Calculations with PET-OMat-S+D3(BJ) in UPET are used to identify which of 14 films with (11-20) faces has a surface energy of 1.65 J/m², to within 0.05 J/m². They are done one candidate at a time. Values of the mean nearest-neighbour distance from earlier calculations are available for all candidates and are listed below.

| candidate | crystal structure | film | mean nearest-neighbour distance (Å) |
|---|---|---|---|
| AlGaInN3(11-20) | P3m1 | 4.6 Å | 2.062 |
| Ca2TeSe(11-20) | R3m | 9.5 Å | 2.825 |
| GaInAs2(11-20) | P3m1 | 6.2 Å | 2.507 |
| Al2InP3(11-20) | P3m1 | 6.0 Å | 2.370 |
| Al2PN(11-20) | R3m | 6.9 Å | 1.971 |
| NaSbTe2(11-20) | R-3m | 10.9 Å | 2.995 |
| GaInN2(11-20) | R3m | 8.5 Å | 1.969 |
| InSb(11-20) | wurtzite | 6.9 Å | 2.844 |
| ZnTe(11-20) | wurtzite | 6.4 Å | 2.602 |
| AlBPN(11-20) | P3m1 | 9.5 Å | 1.718 |
| Ga4InSbAs4(11-20) | R3m | 6.2 Å | 2.502 |
| AlGa2In2P5(11-20) | R3m | 4.0 Å | 2.371 |
| ZnBe3Te2S2(11-20) | R3m | 5.8 Å | 2.193 |
| Be2CdHgS4(11-20) | P3m1 | 5.6 Å | 2.212 |

The choice is guided by earlier results for films with (11-20) faces, which show that those with a larger mean nearest-neighbour distance mostly have a lower surface energy. We begin with Be2CdHgS4(11-20), which gives 0.36 J/m². Too low. We move to a smaller mean nearest-neighbour distance and take AlBPN(11-20), whose mean nearest-neighbour distance is 1.718 Å. The result is 1.66 J/m². Since this is within the tolerance, this crystal is the one that was looked for.